### The minimum direct gap of crystals that contain sulfur and the choice of a candidate

Which of 11 crystals that contain sulfur has a minimum direct gap of 0.60 eV, within 0.10 eV? The minimum direct gap is calculated with PBE in PySCF 2.15.1 for one candidate at a time. All structures used here had first been relaxed with r2SCAN. The following table gives the known mean atomic mass of every candidate.

| candidate | mean atomic mass (u) |
|---|---|
| HfSnSO2 (P4/mmm) | 72.25 |
| TaTlS3 (Pnma) | 96.30 |
| Pb4Te2SeS (Pmm2) | 149.38 |
| SrS (rock salt) | 59.84 |
| Tl3AsS3 (R3m) | 112.03 |
| Au3AsS3 (R3m) | 108.86 |
| Pb2SeS (R-3m) | 131.36 |
| NbTlS3 (Pnma) | 78.69 |
| CsLi3S2 (P-3m1) | 36.31 |
| Pb3SeS2 (I4/mmm) | 127.45 |
| SnS2 (Fd-3m) | 60.94 |

For crystals that contain sulfur, previous results indicate that the minimum direct gap is mostly smaller where the mean atomic mass is higher. The search uses this to select candidates.

The first candidate is SrS, whose minimum direct gap comes out as 3.34 eV. This is too high, so a crystal with a higher mean atomic mass comes next: Pb2SeS, with a mean atomic mass of 131.36 u. It gives 0.41 eV. By a linear estimate, a mean atomic mass of about 126.72 u should meet the target. Among the remaining crystals, Pb3SeS2 lies nearest with 127.45 u. Its result is 0.38 eV. With Pb3SeS2, the value moved away from the target instead of toward it. Evidently the mean atomic mass is not the only factor, and the search goes on. To raise the value, a crystal with a lower mean atomic mass is needed. Au3AsS3, with 108.86 u, gives 0.68 eV. The result agrees with 0.60 eV within the tolerance, which identifies this crystal as the one sought.